Search among crystals that contain gallium for a target elastic constant C12

A search was made among 9 crystals that contain gallium for an elastic constant C12 of 21.8 GPa, within 2.0 GPa, with each candidate calculated in turn using LDA in CP2K 2026.2. The following table records the formation energy of the candidates, taken from calculations made earlier.

\begin{tabular}{lrr}
\hline
candidate & structure & formation energy (eV/atom) \\
\hline
AlGaInP3 & P3m1 & -0.40 \\
GaIn3Sb4 & P-43m & -0.11 \\
Zn2GaAgS4 & I-42m & -0.77 \\
YGaN2 & P3m1 & -1.16 \\
LaAlGa & P-6m2 & -0.64 \\
GaTlTeSe & R3m & -0.25 \\
Ga2CuPS2 & I-4m2 & -0.62 \\
Ga2AsP & P-4m2 & -0.37 \\
AlGa2As3 & I-4m2 & -0.39 \\
\hline
\end{tabular}

The choice of candidates was guided by earlier results for crystals that contain gallium, in which the elastic constant C12 was mostly lower where the formation energy was higher. The first calculation, for LaAlGa, yielded 41.6 GPa. Being too high, the result led to the choice of Ga2AsP, a crystal with a higher formation energy of -0.37 eV/atom, which yielded 28.3 GPa. By a linear estimate from the two latest results, the target corresponds to a formation energy of about -0.24 eV/atom. The closest remaining candidate, GaTlTeSe at -0.25 eV/atom, yielded 22.5 GPa. The crystal was therefore the one sought, and the search concluded.